Identification of a crystal with a given minimum direct gap from among crystals that contain tin

Using LDA in SIESTA, the minimum direct gap is calculated for one candidate after another, in order to find which of 11 crystals that contain tin reaches 1.850 eV within 0.050 eV. All calculations use crystal structures that had previously been relaxed with rev-vdW-DF2. The candidates are listed below together with their known mean atomic mass.

| candidate | mean atomic mass (u) |
|---|---|
| GeSnO2 (P4mm) | 55.83 |
| ZnSnO2 (Cm) | 54.02 |
| CdSnO2 (Cm) | 65.78 |
| MgGeSn2O4 (Cm) | 49.79 |
| SrSn3O4 (Cm) | 63.47 |
| ZnSn3O4 (P4mm) | 60.69 |
| SnBiSbTe4 (R3m) | 137.12 |
| GeSnPI (Pmn2_1) | 87.30 |
| Ge4SnTe4S (R3m) | 95.17 |
| ZnSnO2 (P2_1/m) | 54.02 |
| MgSn5O6 (P4mm) | 59.49 |

Among crystals that contain tin, the minimum direct gap has in earlier results mostly fallen as the mean atomic mass rises, and the search is guided accordingly.

The search begins with ZnSnO2 (P2_1/m). Its minimum direct gap is calculated to be 1.415 eV. The result lies below the target. The next choice is therefore MgGeSn2O4, whose mean atomic mass of 49.79 u is lower. Its result is 1.897 eV. The search is thus complete: this crystal meets the requirement within the tolerance.